Using GPAW 26.7.0 with PBEsol, we locate the pressure at which Zn3As2 (Pn-3m) reaches a lattice parameter a of 5.6902 Å to within 0.0070 Å. The available settings are limited to 0, 1.5, 3 and 6 GPa.

Our starting point is 0 GPa, with a result of 5.8359 Å. So far the result is too high. From physics, pressure usually shortens the lattice parameters. This points to 3 GPa, and the run gives 5.7581 Å. From a straight line through the two most recent runs, the target lies at roughly 5.6 GPa. At 6 GPa, the closest available setting, we find 5.6933 Å. The result meets the target of 5.6902 Å within the tolerance, so the search stops after three runs.